### Effect of biaxial strain in the (001) plane on the band gap of LiHO (P4/nmm), with a target value in view

Using r2SCAN in Quantum ESPRESSO, I look for the biaxial strain in the (001) plane at which LiHO (P4/nmm) reaches a band gap of 4.85 eV, within 0.01 eV. All calculations start from structures relaxed with PBE+D3(BJ). Runs are available at -1, 0, +1 and +2 % and at no other settings.

Starting at 0 %, I get 4.94 eV. Too high so far. I probe -1 % to see which way the value moves, and obtain 4.99 eV.

The linear estimate from the last two runs is about +1.8 %. I run the closest setting, +2 %, and get 4.85 eV. This run, at +2 % with 4.85 eV, meets the target. I stop here after three runs.